Goal: a lattice parameter a of 3.997 Å for AlCo (CsCl type), within 0.010 Å, by adjusting the share of Co replaced by Rh. All runs use PET-OMAD-S in UPET 0.3.1. Runs are possible at 0, 33.3, 66.7 and 100 %, and at no settings outside this list.

At 100 %, the first calculation yields 4.200 Å. Because the first run, at the end of the range, gave a value that was too high, I could only move in one direction. I chose 33.3 % and obtained 4.065 Å. The last step went the right way but not far enough, so I run further on at 0 %. It gives 3.991 Å. With that, the target is met and no further runs are needed.